What strain along [1-100] under uniaxial stress gives Al2InAs2P (P3m1) a c-axis lattice thermal conductivity at 300 K of 9.60 W/(m K), within 0.04 W/(m K)? PET-OMat-S calculations in UPET provide the answer. Calculations are available only at -2.25, -1.5, -0.75 and 0 %.

The first run, at 0 %, gives 10.28 W/(m K). At the first setting, which lies at one end of those available, the value is too high. It follows that the next candidate is -1.5 %. This run gives 9.53 W/(m K). The runs at -1.5 % and 0 % lie on either side of the target. At -0.75 %, between them, the value is 9.63 W/(m K). That is close enough to 9.60 W/(m K). The search needed three runs in all. Interpolation between the runs puts exactly 9.60 W/(m K) at about -0.975 %.

The table below lists all runs in the order in which they were made.

| strain (%) | c-axis lattice thermal conductivity at 300 K (W/(m K)) |
|---|---|
| 0 | 10.28 |
| -1.5 | 9.53 |
| -0.75 | 9.63 |